## Exercise: adjusting the biaxial strain in the (0001) plane to set the mean nearest-neighbour distance of Mg2ZnO3 (P-6m2)

At what biaxial strain in the (0001) plane does the mean nearest-neighbour distance of Mg2ZnO3 (P-6m2) reach 2.043 Å, to within 0.002 Å? We answer this with calculations using PBE in VASP 6.6.1. Calculations are possible at -1, -0.5, 0, +0.5 and +1 %, but not at any setting in between.

Starting at -0.5 %, we obtain 2.019 Å. At this stage the value is too low. We know that stretching a crystal usually moves its atoms apart, so we move to 0 % and obtain 2.029 Å. A linear estimate from the last two runs puts the target at about +0.70 %. The nearest setting we can use is +0.5 %, giving 2.039 Å. The direction was right but the step too short, so we continue to +1 %, which gives 2.049 Å. Neither +0.5 % nor +1 % gives a result within the tolerance, even though the target of 2.043 Å lies between them and they are adjacent settings. The closest result is that of +0.5 %, namely 2.039 Å, and a linear estimate places the target at about +0.70 %.